Which of the crystals of three elements has the wanted estimated Vickers hardness

We search 9 crystals of three elements for one with an estimated Vickers hardness of 16.4 GPa, within 0.6 GPa. Each candidate is calculated separately with PBEsol in Quantum ESPRESSO.

Here is the mean nearest-neighbour distance of each candidate, taken from earlier calculations.

```
candidate  structure  mean nearest-neighbour distance (Å)
AlGa2N3        I-4m2                                1.921
Ga2BP3          P3m1                                2.156
AlB2As3        I-4m2                                2.164
GeSiC2         P-4m2                                1.914
AlB3N4         P-4m2                                1.623
Al3P2N         I-4m2                                2.162
GaAlN2           R3m                                1.906
InB3P4         I-42m                                2.047
GaAl3N4        P-4m2                                1.901
```

We use a trend from earlier results for crystals of three elements: where the mean nearest-neighbour distance is larger, the estimated Vickers hardness is mostly lower.

We start with InB3P4, which gives 14.2 GPa.

This is too low, so we pick a crystal with a smaller mean nearest-neighbour distance: AlGa2N3, at 1.921 Å. It gives 16.5 GPa.

That is the crystal we were after. The search ends.